**Finding the share of As replaced by P that gives AlAs (zinc blende) the wanted maximum zone-centre vibration frequency**

So here's the problem: for AlAs (zinc blende), what share of As replaced by P gives a maximum zone-centre vibration frequency of 415.1 cm⁻¹, to within 3.0 cm⁻¹? We'll work it out with PBEsol calculations in Quantum ESPRESSO 7.5. Runs exist for 0, 25, 50, 75 and 100 %. Those are the only settings we can pick from.

So first we try 25 %. That gives 395.6 cm⁻¹. We're below the target, and from one run we can't see which way to go. The next run, at 75 %, gives 423.9 cm⁻¹. Using a straight line through the two latest runs, we'd expect the target at about 59 %. We run the nearest setting, 50 %, and get 413.5 cm⁻¹. This is close enough to the target of 415.1 cm⁻¹, and we can stop.